I looked for the pressure at which the density of CuAgSn (I4mm) comes to 10.000 g/cm³, within 0.060 g/cm³, using PBE in SIESTA. Runs are possible only at 0, 4, 8 and 16 GPa.

The first setting is 0 GPa. The result is 8.825 g/cm³. The value so far is too low. Since pressure raises the density, the next run was 8 GPa, which gave 9.505 g/cm³. A straight line through the last two runs reaches the target at about 13.8 GPa. The nearest available setting is 16 GPa, which gives 10.039 g/cm³. This meets the target of 10.000 g/cm³ within the tolerance, and the search stops after three runs.